Which biaxial strain in the (010) plane gives the wanted volume per atom for TiTaCo2Ru2 (Imm2)

At which biaxial strain in the (010) plane does the volume per atom of TiTaCo2Ru2 (Imm2) equal 13.08 Å³, within 0.03 Å³? Calculations with PBEsol in GPAW 26.7.0 settle it. Settings are fixed in advance. They are -4.5, -3, -1.5 and 0 %, and runs are possible at these only.

The opening run uses 0 %. It yields 13.51 Å³.

The value so far is too high. It is known that stretching a crystal usually gives it more volume. The next setting is therefore -3 %. It gives 13.08 Å³.

The target is met. The search ends here, after two runs.